Determination of the strain along [0001] under uniaxial stress at which MgZnO2 (R-3m) attains a specified static permittivity

The aim is a static permittivity of 15.33 (tolerance 0.09) for MgZnO2 (R-3m), to be reached by adjusting the strain along [0001] under uniaxial stress. All runs are carried out with the unnamed code at the r2SCAN level. Calculations are available only at the settings -2, -1, 0, +1 and +2 %.

The first run, at 0 %, gives 15.76. Too high a value is obtained, and with one run alone the direction cannot be judged. A second run at +2 % gives 16.81. A straight line through the last two runs reaches the target at about −0.8 %. The nearest available setting, −1 %, gives 15.34. The result agrees with the target, 15.33, to within the tolerance. The search is therefore stopped.